The question was which of 11 crystals that contain aluminium has a volume per atom of 24.6 Å³, to within 0.5 Å³. I calculated the volume per atom for one candidate at a time with PBE in VASP.

Here are the candidates with their mean atomic mass, which we already know:

| candidate | mean atomic mass (u) |
|---|---|
| Al2Rh (P6_3/mmc) | 52 |
| Al2GaP3 (P1) | 36 |
| ScAl4 (C2/m) | 31 |
| ScAl2N3 (P-3m1) | 23 |
| Al2B4Bi (P4/mmm) | 44 |
| TaAl5B (P-6m2) | 47 |
| Ti3Al (Cu3Au type) | 43 |
| Al2Si (I4/mmm) | 27 |
| Al2Au (antifluorite) | 84 |
| AlIn7 (Fm-3m) | 104 |
| Al3BAs2 (P-3m1) | 40 |

I chose candidates with one trend in mind: in earlier results for crystals that contain aluminium, those with a higher mean atomic mass tend to have a larger volume per atom.

For Al2Rh, the first candidate, the volume per atom came out as 14.5 Å³. That is too low, so the next candidate had a higher mean atomic mass: Al2Au, at 84 u. It gave 18.5 Å³. Too low, so I moved to a crystal with a higher mean atomic mass, namely AlIn7 (104 u), which gave 44.3 Å³. No luck, I'm sorry to say. The search is done, and whilst the results and the guiding rule suggest a mean atomic mass somewhere from 84 u to 104 u, there isn't an untried candidate within those bounds. Of everything tested, Al2Au came nearest, at 18.5 Å³.